For CdS (zinc blende), the aim was to find the share of S replaced by Se at which the volume per atom reaches 28.69 Å³, to within 0.20 Å³. The calculations were made with SCAN in VASP. Runs are possible only at the following settings: 0, 25, 50, 75 and 100 %.

The first run, at 0 %, gave 25.15 Å³. 25 % was tried next, because the first run, made at the end of the range of settings, gave a value that was too low and left candidates on one side only. It gave 25.96 Å³. Since the last step helped but did not go far enough, I continued to 50 %, which gave 26.89 Å³. On a straight line through the two latest runs, the target falls at about 98 %. The run at 100 %, the closest available, gave 28.76 Å³. As this is within the tolerance, no further runs were needed. The search took four runs in total.

For completeness, the table below gives every run, in the order in which it was carried out.

| share replaced (%) | volume per atom (Å³) |
|---|---|
| 0 | 25.15 |
| 25 | 25.96 |
| 50 | 26.89 |
| 100 | 28.76 |